**Value of the biaxial strain in the (001) plane for a chosen volume per atom in InN (rock salt)**

The task is to find the biaxial strain in the (001) plane at which InN (rock salt) has a volume per atom of 12.17 Å³, within 0.01 Å³, using LDA in VASP 6.6.1. Calculations are available only at the following settings: -2.25, -1.5, -0.75 and 0 %.

At -1.5 %, the first run yields 12.07 Å³. The value so far is too low. Since stretching a crystal usually gives it more volume, the next run uses 0 %, which gives 12.27 Å³. Drawing a straight line through the last two results puts the target near -0.75 %. At -0.75 %, the nearest setting, the value is 12.17 Å³. The target of 12.17 Å³ is thus met within the tolerance, and the search stops here.